## Target band gap in crystals of three elements

This search looks for a band gap of 2.7 eV, within 0.1 eV, among 10 crystals of three elements. Each candidate is calculated in turn, using LDA in GPAW 26.7.0. The crystal structures were relaxed with r2SCAN before these calculations. Known mean atomic mass of each candidate:

```
candidate  structure  mean atomic mass (u)
CuAg2Sn         P3m1                  99.5
AlB2N3          P3m1                  15.1
Cd2TeS        P4/mmm                  96.1
LiBiO3          R-3c                  52.8
NbBiO4        Cmc2_1                  61.0
Pb5Se4S         Immm                 138.4
NaSbS2          C2/m                  52.2
K2CO3       P6_3/mmc                  23.0
TaNbO5        Pmc2_1                  50.6
GaAlN2        Pmc2_1                  31.2
```

In earlier results for crystals of three elements, the mean atomic mass and the band gap mostly move in opposite directions. A higher mean atomic mass points to a smaller band gap. This guides the search.

We start with LiBiO3. It gives 0.7 eV. The result is below the target. Next is AlB2N3, whose mean atomic mass is lower, at 15.1 u. It gives 3.0 eV. The last two results give a linear estimate: a mean atomic mass of about 20.0 u. Of the candidates left, K2CO3 is closest, at 23.0 u. It gives 3.2 eV. The result for K2CO3 does not follow the rule of thumb. So mean atomic mass does not explain everything. The search continues. Since the result is too high, the next candidate has a higher mean atomic mass. I chose GaAlN2 (31.2 u), which gives 3.1 eV. Too high. We pick a candidate with a higher mean atomic mass, TaNbO5 (50.6 u). The result is 2.7 eV. This is the one that was looked for. The search stops after five runs.